### Setting the mean nearest-neighbour distance of TiN (rock salt) through the choice of pressure

For TiN (rock salt), the pressure giving a mean nearest-neighbour distance of 2.0954 Å within 0.0005 Å is located with PBEsol calculations in the unnamed code. Calculations are available only at 0, 1.5, 3 and 4.5 GPa.

A first run at 0 GPa gives 2.1020 Å. The result is too high. It is known that pressure usually brings the atoms closer together, which points to 3 GPa. The run at 3 GPa gives 2.0952 Å. This meets the target within tolerance, which ends the search.